Among 13 crystals that contain germanium, the one with a minimum direct gap of 3.874 eV is to be found, to within 0.100 eV. The candidates are calculated one at a time in SIESTA 5.4.2 with vdW-DF2. For the relaxation of the crystal structures, which was done before these calculations, PBEsol had been used. The following table lists the mean atomic mass of each candidate, which is already known.

```
candidate  structure  mean atomic mass (u)
Rb4GeS4        P-43m                    60
GeO2          P6_222                    35
Si3Ge3N8         P-6                    30
Si6Ge7Sn          R3                    57
YTlGe2N4         I-4                    62
Si7Ge             Cm                    34
SiGeO4        I4_1md                    27
Si5GeN8           Pm                    23
Si2GeO6           C2                    25
Hf3Ge3N8          R3                    62
Si2GeN4           Pm                    26
SiGe            P3m1                    50
ZrHf2GeO8       Pmm2                    54
```

For crystals that contain germanium, the mean atomic mass and the minimum direct gap have mostly moved in opposite directions in earlier results: a higher mean atomic mass went with a smaller minimum direct gap. The next candidate is chosen on this basis. The first candidate is YTlGe2N4, for which a minimum direct gap of 0.999 eV is obtained. The result lies below the target. For this reason Si3Ge3N8 is taken next, as its mean atomic mass is lower (30 u). A value of 3.341 eV is obtained. By a linear estimate through the last two points, a mean atomic mass of about 23 u would be needed. Of the candidates not yet calculated, Si5GeN8 comes nearest, at 23 u, and its result is 4.354 eV. A straight line through the last two results puts the target at a mean atomic mass of about 26 u. Of the remaining candidates, Si2GeN4 comes nearest, with 26 u, and gives 3.848 eV. Since the result is close enough to the target, 3.874 eV, this crystal is taken as the answer.